Which of 10 crystals that contain tin reaches a band gap of 1.52 eV, within 0.07 eV? To answer this, the band gap is computed with PBE+D3 in CP2K for one candidate at a time. The following table gives the mean nearest-neighbour distance of the candidates, taken from calculations made earlier.

```
candidate  structure  mean nearest-neighbour distance (Å)
CaGaSnH         P3m1                                 2.16
SiGeSn2          R3m                                 2.64
Sn3TeSeS4       P3m1                                 2.68
In2GeSnO6         R3                                 2.03
Ca4SnAs         I4mm                                 3.09
MgZnSn2O4       I4mm                                 2.09
GaGeSn2           Cm                                 2.77
SnO2             R32                                 1.96
SnSiO4          Cmmm                                 1.85
Cs4SnPI3       P-6m2                                 3.51
```

Since, among crystals that contain tin, the band gap has mostly been smaller where the mean nearest-neighbour distance is larger, the workflow takes this into account when choosing the next candidate.

Beginning with GaGeSn2, the workflow obtains a band gap of 0.00 eV.

This is too low, so the next candidate should have a smaller mean nearest-neighbour distance. The choice is SnSiO4, whose mean nearest-neighbour distance is 1.85 Å, and it gives 1.63 eV.

A linear estimate based on the last two results points to a mean nearest-neighbour distance of about 1.91 Å, so SnO2, whose mean nearest-neighbour distance of 1.96 Å is nearest among those left, is calculated next. It gives 2.08 eV.

Here the rule of thumb fails: SnO2 moves the result away from the target, showing that the mean nearest-neighbour distance alone does not determine it. The workflow continues with another candidate. With the last result too high, MgZnSn2O4 is chosen next for its larger mean nearest-neighbour distance of 2.09 Å. Its calculation gives 1.53 eV.

The result matches the target of 1.52 eV within the tolerance, so the search stops with this crystal.